At what strain along [010] under uniaxial stress does the uniaxial stress of TaBiSe2S2 (Cm) reach 1.44 GPa, within 0.20 GPa? This is determined by calculations with PBE+D3(BJ) in VASP 6.6.1. The available settings are limited to -3, -1.5, +1.5 and +3 %, and no runs can be made at other values.

The initial run at -1.5 % gives a value of -1.19 GPa. As more stretching needs more tensile stress, and the present result is too low, the setting +3 % lies on the appropriate side. Its run gives 2.54 GPa.

Drawing a straight line through the last two results places the target at about +1.7 %. The run is made at +1.5 %, the nearest setting, and gives 1.33 GPa. The result lies within the tolerance of the target value, so the search is complete after three runs.